To find which of 15 crystals that contain zinc reaches a volume per atom of 24.31 Å³ within 0.70 Å³, the volume per atom is calculated for one candidate after another with PBE in CP2K 2026.2.

Known values of mean atomic mass for the candidates:

```
candidate,structure,mean atomic mass (u)
ZnCdO2,P-6m2,52.4
ZnPb2Se3,Immm,119.4
Mg2ZnCdO4,P3m1,36.3
Zn3AsP,Cmme,60.4
MgZn3CdSe5,R3m,72.8
ZnTe,NiAs type,96.5
MgZnO2,R3m,30.4
LuZnTlC2,P-4m2,93.8
ZnHgTeSe,Pmm2,118.1
LiZnAs,half-Heusler,49.1
MgZnGe4O10,Amm2,33.8
ZnPt,P4/mmm,130.2
Mg2ZnCdO4,P4/mmm,36.3
Ba2ZnS3,Pnma,72.7
Zn4SnS6,Cc,52.1
```

For crystals that contain zinc, previous results link a higher mean atomic mass to a larger volume per atom in most cases, which informs the next choice.

First calculated: MgZnGe4O10, at 11.30 Å³. This is too low, so the next candidate has a higher mean atomic mass: LuZnTlC2, with 93.8 u. It gives 18.98 Å³. Since the value is below the target, a candidate with a higher mean atomic mass follows: ZnPb2Se3, at 119.4 u. Result: 26.76 Å³. Joining the last two results by a straight line, the target corresponds to a mean atomic mass near 111.3 u. Next is ZnHgTeSe, at 118.1 u, giving 30.24 Å³. With ZnHgTeSe, the result went the wrong way, so the mean atomic mass is not all that counts. The search goes on from here. Since the value is above the target, a candidate with a lower mean atomic mass follows: ZnTe, at 96.5 u. Result: 24.61 Å³. The target value 24.31 Å³ is met by this crystal, and the search stops.